For VNi3 (I4/mmm), the volume per atom is to reach 11.25 Å³, within 0.01 Å³. The pressure needed for this is found with MACE-MPA-0 calculations in MACE. Runs are available only at 0, 1.5, 3, 4.5 and 6 GPa.

The search starts at 0 GPa. This gives 11.33 Å³. The result so far is too high. Since pressure lowers the volume per atom, the next setting is 3 GPa. It gives 11.18 Å³. By a linear estimate from the last two runs, the target lies at about 1.6 GPa. The next run is at 1.5 GPa, the closest setting. It gives 11.26 Å³. With this, the target is reached. Three runs were needed in total.